Finding the biaxial strain in the (11-20) plane that gives VGa3O7 (R3m) a target volume per atom

The goal is the biaxial strain in the (11-20) plane that brings the volume per atom of VGa3O7 (R3m) to 12.091 Å³, within 0.020 Å³. We calculate with r2SCAN in the unnamed plane-wave code. The data set contains runs at -1, 0, +1 and +2 % only.

A first run at 0 % returns 11.872 Å³.

Because the value is too low and stretching a crystal usually gives it more volume, the search chooses +2 % next. That run returns 12.099 Å³. That matches the target of 12.091 Å³ within the tolerance, and the search ends after two runs.